Searching crystals of two elements for a given effective electron mass

Target: an effective electron mass of 0.493 mₑ, within 0.040 mₑ. Candidates: 12 crystals of two elements. Each is calculated in turn with PBE, using CP2K. The crystal structures were relaxed beforehand with PBEsol. The band gap of each candidate is known from earlier calculations and listed below.

| candidate | structure | band gap (eV) |
|---|---|---|
| CsSi | I4_1/acd | 1.11 |
| CaSe | rock salt | 1.94 |
| GaAs | zinc blende | 0.44 |
| GaN | wurtzite | 1.92 |
| BiS2 | C2/m | 0.99 |
| GaP | wurtzite | 1.36 |
| HfO2 | fluorite | 4.05 |
| InF3 | Pnma | 3.16 |
| Nb2O5 | C2/c | 2.55 |
| RbO | Immm | 1.89 |
| WO3 | P2_1/c | 1.39 |
| TiO2 | Pbca | 2.31 |

Earlier results for crystals of two elements show that those with a larger band gap mostly have a larger effective electron mass. This guides the choice.

1. First candidate: RbO, with 0.631 mₑ.
2. The result is above the target. A smaller band gap is needed, so WO3 (1.39 eV) comes next and gives 0.457 mₑ.

The search is over: this is the crystal sought. Total: two runs.